Determination of the share of C replaced by B at which NbV2C3 (P-3m1) attains a specified volume per atom

At which share of C replaced by B does the volume per atom of NbV2C3 (P-3m1) come to 9.98 Å³, to within 0.04 Å³? This is answered here by r2SCAN calculations using the unnamed code. The available settings are restricted to 0, 33.3, 66.7 and 100 %.

Starting at 0 %, the calculation yields 9.72 Å³. The first run was made at an extreme of the available settings, and the value obtained was too low. Only the settings on one side therefore remain, and 33.3 % is taken next. It gives 10.01 Å³. Accordingly, 33.3 % is the setting sought, with a value of 10.01 Å³.